Searching crystals with the rock-salt structure for a wanted Drude plasma energy

Goal: a Drude plasma energy of 9.4 eV, within 0.2 eV, among 15 crystals with the rock-salt structure. The Drude plasma energy comes from LDA calculations in VASP, one candidate at a time. Below, the candidates are listed with their Fermi velocity, taken from earlier calculations.

```
candidate  mean Fermi velocity (×10⁵ m/s)
ScSe                                  6.8
ScSb                                  6.9
LuS                                   9.9
TiSi                                  3.6
HfN                                  11.2
LaS                                   7.4
TiN                                   7.4
YSe                                   8.7
ScS                                   7.7
LaSe                                  6.9
LaTe                                  6.5
TiC                                   5.5
ZrB                                   6.5
HfC                                   5.9
ZrC                                   5.6
```

For crystals with the rock-salt structure, those whose Fermi velocity is higher have mostly had a Drude plasma energy that is higher as well, according to earlier results. That guides which candidate comes next.

First candidate: YSe, with a Drude plasma energy of 6.6 eV.

Too low, so I pick HfN, whose Fermi velocity is higher at 11.2 ×10⁵ m/s. Its result is 9.5 eV.

This is the crystal that was looked for, so the search ends here.